The density of crystals that contain platinum and a search for a set value

The task is to find which of 12 crystals that contain platinum has a density of 9.6 g/cm³, to within 0.3 g/cm³. We work through the candidates one by one. The calculations use PBEsol in VASP.

Below is the known mean atomic mass for each candidate.

| candidate | structure | mean atomic mass (u) |
|---|---|---|
| FeNiPdPt | R3m | 104.01 |
| Fe2Ni2Pt | R-3m | 84.83 |
| MnFe2Pt5 | I4/mmm | 142.75 |
| NiPtSi2 | Pmn2_1 | 77.49 |
| FeCoPt2 | P4/mmm | 126.23 |
| CoNiPt4Ru2 | R-3m | 137.51 |
| Pd3PtSi4 | R3 | 78.34 |
| PtSi | CsCl type | 111.58 |
| PtRu | C2/m | 148.07 |
| Fe2CoCu3Pt2 | Pmm2 | 93.93 |
| NbPtIrRu | P4mm | 145.32 |
| Ca2HfPtO6 | C2/m | 54.97 |

Earlier results for crystals that contain platinum show a trend. Those with a higher mean atomic mass mostly have a higher density. I used this to choose the next candidate.

For FeNiPdPt, the first candidate, we get 13.2 g/cm³.

Since the result is too high, we look for a lower mean atomic mass. NiPtSi2 has 77.49 u. Its result is 9.6 g/cm³.

This is within the tolerance of the target. So this is the crystal we were looking for.